To find where the elastic constant C11 of La (P6_3/mmc) comes to 58.56 GPa, within 0.40 GPa, we vary the pressure and calculate each setting with PBEsol in VASP. We can compute the crystal only at 0, 0.5, 1 and 1.5 GPa.

A first calculation at 0 GPa yields 55.72 GPa. No setting lies past the first one, and that first run gives a value that is too low. The search therefore turns to the remaining side and tries 1 GPa, which produces 61.36 GPa. A linear estimate places the target around 0.50 GPa. We take the nearest setting, 0.5 GPa, and obtain 58.44 GPa. That is within the tolerance, so the search stops here.